### Biaxial strain in the (0001) plane and the mean nearest-neighbour distance of Mg2ZnO3 (P-3m1)

Calculations with r2SCAN+D4 in the unnamed plane-wave code were run to find the biaxial strain in the (0001) plane that brings the mean nearest-neighbour distance of Mg2ZnO3 (P-3m1) to 2.13 Å, within 0.01 Å. Calculations can only be run at -2.4, -1.2, 0, +1.2 and +2.4 %.

The first run, at 0 %, gives 2.10 Å. It is known that stretching a crystal usually moves its atoms apart. As the current value is too low, the next setting is +1.2 %, and it gives 2.11 Å. From a linear estimate through the last two runs, the target lies at about +3.6 %. The closest setting, +2.4 %, gives 2.13 Å. With this, the search is complete after three runs.